**Adjusting strain along [1-100] under uniaxial stress to reach a target volume per atom in Hf2Ta3C5 (R-3m)**

Calculations at the RPBE level in SIESTA are used here to find at which strain along [1-100] under uniaxial stress the volume per atom of Hf2Ta3C5 (R-3m) equals 11.896 Å³, within 0.007 Å³. At present, the calculations can be carried out at -1, -0.5, 0, +0.5 and +1 % only.

The search begins at 0 %, which gives 11.859 Å³. The value so far is too low. Because stretching a crystal usually gives it more volume, the next run uses +0.5 %, which gives 11.892 Å³. That is close enough to 11.896 Å³, and the search stops after two runs.